Searching crystals that contain cadmium for a given minimum direct gap

Which of these 8 crystals that contain cadmium has a minimum direct gap of 0.856 eV, within 0.060 eV? We calculate the minimum direct gap one candidate at a time with PBE in SIESTA 5.4.2.

For each candidate, the volume per atom is already known from earlier calculations, as listed here.

```
candidate   structure  volume per atom (Å³)
MgCdF4           Cmmm                 13.58
Cd3HgSeS3          Pm                 26.74
MgCd2HgTe4         Cm                 35.48
TiCd2SnO6          R3                 13.06
Ga2CdTe4          I-4                 33.92
Cd3TeSeS         Imm2                 30.62
Mg2Cd2SeS3       P3m1                 25.91
Ba3CdP2O       P4/mmm                 32.33
```

The choice follows a trend seen for crystals that contain cadmium. Earlier results show that a larger volume per atom mostly comes with a smaller minimum direct gap.

The first calculation, for Mg2Cd2SeS3, gives a minimum direct gap of 1.279 eV. Above the target, so a larger volume per atom is next: Cd3TeSeS with 30.62 Å³. Result: 0.541 eV. From the last two results, a straight line gives a volume per atom of about 28.61 Å³. Closest among the rest is Cd3HgSeS3 at 26.74 Å³, which gives 0.576 eV. Look at the interval first. The rule and the results put the wanted volume per atom between 25.91 Å³ and 26.74 Å³. Then look at what is still untried: none of it lands in that interval. That leaves Cd3HgSeS3 as the closest result, at 0.576 eV, after three runs.